Progress report: searching crystals that contain silicon for a given bulk modulus

The task is to find, among 12 crystals that contain silicon, a crystal whose bulk modulus is 140.7 GPa to within 3.0 GPa. Each candidate is calculated separately using UPET with PET-OMat-S.

Before choosing, I collected the volume per atom of each candidate from earlier calculations, as shown in the following table.

| candidate | volume per atom (Å³) |
|---|---|
| PdIrSi2 (Pmc2_1) | 14.759 |
| Zr7HfSi8 (C2) | 17.640 |
| ZrHf4TiSi2O16 (P-4m2) | 11.972 |
| NbRu3Si2 (P4/mmm) | 13.722 |
| Si7Sn3C2 (Cm) | 18.697 |
| Co5Pt3Si8 (Cm) | 13.130 |
| Fe6SiGe2 (P-62m) | 12.326 |
| TaNiSi2 (Pmm2) | 14.122 |
| Zr2VW3Si3 (Amm2) | 16.068 |
| Nb2Cr2SiC3 (P3m1) | 11.273 |
| NiPd2RuSi4 (Pm) | 13.919 |
| CoPtRuSi6 (Imm2) | 14.535 |

Among crystals that contain silicon, earlier results show that a larger volume per atom mostly goes with a lower bulk modulus. I let this guide which candidate to try.

Starting with NiPd2RuSi4, I get 163.9 GPa for the bulk modulus. The value is above the target. I therefore chose PdIrSi2, with its larger volume per atom of 14.759 Å³, and got 177.2 GPa. For PdIrSi2 the value moved the wrong way, contrary to what the rule of thumb suggests. So the volume per atom does not decide everything, and I carry on. Since the result is too high, I moved to Zr2VW3Si3, whose volume per atom is larger at 16.068 Å³. The result is 195.1 GPa. The rule of thumb failed for Zr2VW3Si3, whose result moved away from the target. The volume per atom alone does not settle it, so the search continues. Since the result is too high, I moved to Si7Sn3C2, whose volume per atom is larger at 18.697 Å³. The result is 70.1 GPa. A straight line through the last two results puts the target at a volume per atom of about 17.212 Å³. Of the remaining candidates, Zr7HfSi8 comes nearest (17.640 Å³), and it gives 139.2 GPa. This crystal is the one that matches the target of 140.7 GPa, so the search is complete.